# Finding the right biaxial strain in the (001) plane for the mean nearest-neighbour distance of Si2GeN4 (Cc)

We looked for the biaxial strain in the (001) plane that brings the mean nearest-neighbour distance of Si2GeN4 (Cc) to 1.760 Å, with a tolerance of 0.001 Å, using PET-OMAD-S in UPET 0.3.1. The runs were limited to -2, -1, 0, +1 and +2 %, so no other settings were available to us.

The run at 0 % comes out at 1.754 Å. Our current value is too low. From physics we expect that stretching a crystal usually moves its atoms apart. Following that, we chose +2 %, and it gave 1.765 Å.

A straight line through the last two runs reaches the target at about +1.1 %. The nearest setting we can use is +1 %, and it gives 1.760 Å. That is within the tolerance, so the search stops here.